**Looking for a crystal with a chosen effective hole mass among crystals of space group Imm2**

My aim was to find a crystal among 10 crystals of space group Imm2 with an effective hole mass of 0.193 mₑ, allowing a deviation of 0.020 mₑ. Each candidate was calculated separately with LDA in GPAW.

From earlier calculations, I already knew the minimum direct gap of each candidate. These values are listed here:

```
candidate   minimum direct gap (eV)
Si3Ge3N8                       2.12
Al2InSb2As                     0.60
MgZn2Se3                       1.64
MgZn2S3                        2.47
AlIn2Sb3                       0.30
MgZn2Te3                       1.58
Zn2BeS3                        2.96
Al2GaAs3                       1.42
Al2GaAs2P                      1.62
MgZn2O3                        1.54
```

I chose the next candidate based on earlier results for crystals of space group Imm2, where a larger minimum direct gap usually comes with a larger effective hole mass.

1. My first calculation was for Al2GaAs2P, with a result of 0.227 mₑ.
2. Because the result was too high, I looked for a smaller minimum direct gap and chose MgZn2O3 at 1.54 eV. I got 0.687 mₑ.
3. The result of MgZn2O3 went against the trend I had assumed, which means the minimum direct gap does not explain everything. I continued with the remaining candidates. Since the result was above the target, I moved to a smaller minimum direct gap and tried Al2InSb2As (0.60 eV), which gave 0.125 mₑ.
4. To bring the result up, I went to Al2GaAs3, which has a larger minimum direct gap (1.42 eV). Its result was 0.186 mₑ.

I took this crystal as the answer, having made four runs.